# Screening of crystals that contain titanium for a chosen value of the formation energy

The aim is to find, among 11 crystals that contain titanium, one with a formation energy of -2.476 eV/atom to within 0.090 eV/atom. I compute the formation energy for one candidate at a time using PBE in ABINIT 10.8.3. Below, the candidates are listed with their mean atomic mass, which is already known.

| candidate | mean atomic mass (u) |
|---|---|
| Ba2SrTi3O9 (P4mm) | 43.3 |
| SrHfTiPbO6 (I-4) | 61.7 |
| TiTaGaO6 (P4_2nm) | 43.8 |
| Mg2HfTiO6 (P4/mmm) | 37.1 |
| TiAl2Ru3 (P-3m1) | 67.5 |
| TiO2 (rutile) | 26.6 |
| Ti4Al2BiSb (Pmm2) | 72.0 |
| Zr4HfTi2NbSi8 (Pm) | 59.8 |
| TiPt (Pmma) | 121.5 |
| Hf2TiPb3O9 (Cm) | 78.0 |
| SrZrTiPbO6 (I-4) | 53.0 |

Earlier results for crystals that contain titanium show that those with a higher mean atomic mass mostly have a higher formation energy. I use this trend to guide the choice of the next candidate. I begin with TiAl2Ru3 and find a formation energy of -0.724 eV/atom. The result exceeds the target. I therefore choose TiO2, whose mean atomic mass is lower at 26.6 u, and obtain -3.016 eV/atom. A straight line through the last two results puts the target at a mean atomic mass of about 36.2 u. Of the remaining candidates, Mg2HfTiO6 (37.1 u) comes closest and gives -2.512 eV/atom. This crystal is the one sought, as its value is close enough to -2.476 eV/atom to meet the tolerance.